For SnO2 (rutile), the thickness of a film with (100) faces is sought at which the mean nearest-neighbour distance equals 2.0339 Å to within 0.0009 Å. The calculations use r2SCAN in the unnamed code. Only the settings 7.2, 9.7, 12.1 and 14.5 Å are available for runs.

A first run is made at 14.5 Å. It gives 2.0382 Å.

Since the first run was made at an extreme setting and returned a value that was too high, the search can continue in one direction only. The next run used 9.7 Å and gave 2.0277 Å.

Since the results at 9.7 Å and 14.5 Å bracket the target, 12.1 Å is taken next. The result is 2.0340 Å.

The target is 2.0339 Å, and this result falls within the tolerance. The search ends after three runs.